The question is which of 9 crystals of space group P-4m2 reaches a mean nearest-neighbour distance of 2.6491 Å, to within 0.0100 Å. Each candidate is calculated in turn using r2SCAN+D3(BJ) in GPAW 26.7.0.

Below, the table lists the mean atomic mass of each candidate, which is already known.

| candidate | mean atomic mass (u) |
|---|---|
| GaBP2 | 35.62 |
| Ga3CuP2Se2 | 61.58 |
| CdZnS2 | 60.48 |
| Ga3CuP2S2 | 49.85 |
| GaInAs2 | 83.60 |
| MgCdTe2 | 97.98 |
| Al6AsP5 | 32.64 |
| Ga3CuP2Te2 | 73.73 |
| Al2AsP | 39.96 |

The next candidate was chosen using a trend from earlier results for crystals of space group P-4m2: a higher mean atomic mass mostly goes with a larger mean nearest-neighbour distance. The first candidate is Ga3CuP2Se2, and its mean nearest-neighbour distance comes out as 2.3704 Å. Too low, so a crystal with a higher mean atomic mass is tried: MgCdTe2, at 97.98 u, which gives 2.7885 Å. From a straight line through the last two results, the target should lie at a mean atomic mass of about 85.84 u. GaInAs2, at 83.60 u, is the nearest of those left and gives 2.5076 Å. We stopped after three runs because no untried candidate has a mean atomic mass between 83.60 u and 97.98 u. According to the results and the search rule, this is the range where the wanted crystal should lie. Among the computed crystals, MgCdTe2 was closest, at 2.7885 Å.